Biaxial strain in its plane needed for the target mean nearest-neighbour distance of GaInSe2 (single layer)

We look for the biaxial strain in its plane at which GaInSe2 (single layer) has a mean nearest-neighbour distance of 2.598 Å, within 0.002 Å. All runs use MACE-MPA-0 in MACE 0.3.16. The available settings are limited to -1.5, -0.75, 0, +0.75 and +1.5 %.

Starting at 0 % gives 2.605 Å.

It is known that stretching a crystal usually moves its atoms apart. With the value too high, the next setting is -1.5 %, and it gives 2.589 Å.

By a straight line through the last two points, the target lies near -0.66 %. At -0.75 %, the closest available, the result is 2.597 Å.

This is close enough to the target, and the search ends after three runs.